The search covers 11 crystals of space group Pm-3m, with the goal of a mean nearest-neighbour distance of 2.933 Å to within 0.030 Å. Candidates are calculated one by one with PBEsol as implemented in the unnamed code.

The mean atomic mass of each candidate is already known and is listed in the table below.

```
candidate  mean atomic mass (u)
CsRb3F4                      58
ScAl3N4                      23
Ga3InP4                      56
Lu3ZrTe4                    141
Sc3AlN                       35
Zr3TiO8                      37
In4Se3S                      91
Lu3ZrSe4                    117
Lu3ZrS4                      93
InFe3C                       59
SnPb3S4                     109
```

Earlier results for crystals of space group Pm-3m show that those with a higher mean atomic mass mostly have a larger mean nearest-neighbour distance. This guides the choice of candidates.

1. The first calculation is made for Ga3InP4 and yields 2.598 Å.
2. Since the result is below the target, a crystal with a higher mean atomic mass is chosen next. This is Lu3ZrS4, whose mean atomic mass is 93 u, and its result is 2.636 Å.
3. The result lies below the target, so the search turns to Lu3ZrSe4, whose mean atomic mass of 117 u is higher. Its calculated value is 2.758 Å.
4. The value falls short of the target. The next choice is Lu3ZrTe4, which has a higher mean atomic mass of 141 u, and the calculation gives 2.956 Å.

That result is within the tolerance, so this is the crystal that was sought.